Calculations with PBEsol in Quantum ESPRESSO 7.5 determine at which biaxial strain in the (001) plane the mean nearest-neighbour distance of SrNbO3 (cubic perovskite) comes to 2.1614 Å within 0.0010 Å. The available settings are limited to -1, 0, +1 and +2 %.

We start at 0 % and obtain 2.1761 Å.
The current value is too high. Since stretching a crystal usually moves its atoms apart, the next run uses -1 % and gives 2.1608 Å.
This satisfies the tolerance, and the search concludes.